For PbPS3 (single layer), we seek the biaxial strain in its plane that brings the mean nearest-neighbour distance to 2.2439 Å, allowing a deviation of 0.0006 Å. The values come from VASP calculations with PBE. Calculations are available at 0, +1, +2 and +4 % and at no other settings.

The first run, at 0 %, gives 2.2391 Å. The value so far is too low. Since stretching a crystal usually moves its atoms apart, the next setting is +1 %, which gives 2.2438 Å. Since this falls within the tolerance, the search is complete.